For SnSiO4 (Pmn2_1), which biaxial strain in the (001) plane gives a minimum direct gap of 3.40 eV, within 0.01 eV? I find out by running HSE06@PBE calculations in GPAW 26.7.0. All calculations start from structures relaxed with another method, PBE. I can only run the calculations at -1, -0.5, 0, +0.5 and +1 %, so the answer must be picked from these settings.

The first calculation is at −0.5 %. It gives 3.61 eV. Too high, but from one point I do not know which way to move. A second run at 0 % gives 3.54 eV. Drawing a straight line through the last two results, I expect the target near +1.00 %. I run the closest available setting, +1 %, and get 3.40 eV. The result lies within the tolerance, so I am done after three runs.

For reference, I collect every run from the steps above in the following table, in the order in which they were made.

| strain (%) | minimum direct gap (eV) |
|---|---|
| −0.5 | 3.61 |
| 0 | 3.54 |
| 1 | 3.40 |